## Minimum optical phonon frequency of Cs2TiBr3Cl3 (R3m) as a function of pressure

The aim is to find the pressure for which Cs2TiBr3Cl3 (R3m) has a minimum optical phonon frequency of 51.72 cm⁻¹, with a tolerance of 1.00 cm⁻¹. Each run is a calculation with PBEsol in the unnamed code. Keep in mind that runs exist for 0, 1.5, 3 and 4.5 GPa only.

We start at 0 GPa, which gives 39.05 cm⁻¹. With the first run at the edge of the range and its value too low, there is just one direction left. We continue with 3 GPa and obtain 58.04 cm⁻¹. The last two runs, joined by a straight line, point to about 2.0 GPa. The nearest available setting is 1.5 GPa. It gives 51.54 cm⁻¹. That is close enough to the target of 51.72 cm⁻¹, and the search ends after three runs.

The runs described so far are summarised below, in the order in which they were made.

| pressure (GPa) | min. optical phonon at Γ (cm⁻¹) |
|---|---|
| 0 | 39.05 |
| 3 | 58.04 |
| 1.5 | 51.54 |